At which share of Co replaced by Ru does the mean nearest-neighbour distance of Co (fcc) reach 2.4796 Å, to within 0.0100 Å? Calculations with PBE in VASP are used to find out. A run may be requested at 0, 25, 50, 75 and 100 %, but not at any other setting.

The search starts at 25 %. The result there is 2.5283 Å.

The value is too high. A single run cannot tell us in which direction to move, so we try 50 % next, which gives 2.5768 Å.

The last step led away from the target, so we change direction and run at 0 %. The result is 2.4864 Å.

The result falls within the tolerance, so no further runs are needed. In all, three runs were made.

For reference, the runs are gathered below in the sequence in which they were performed.

```
share replaced (%)  mean nearest-neighbour distance (Å)
25                                               2.5283
50                                               2.5768
0                                                2.4864
```